This search asks which strain along [1-100] under uniaxial stress gives ScAlInN3 (P3m1) a density of 5.99 g/cm³, to within 0.01 g/cm³. Each step is a PET-OMAD-S calculation in UPET 0.3.1. Only the settings -4.5, -3, -1.5 and 0 % are available for calculation.

Starting at 0 %, we get 5.94 g/cm³. So far the result is too low, and physics points the way: stretching a crystal usually lowers its density. The search therefore tries −3 % and obtains 6.03 g/cm³. A linear estimate places the target around −1.7 %. We take the nearest setting, −1.5 %, and obtain 5.99 g/cm³. That is within the tolerance, so the search stops here.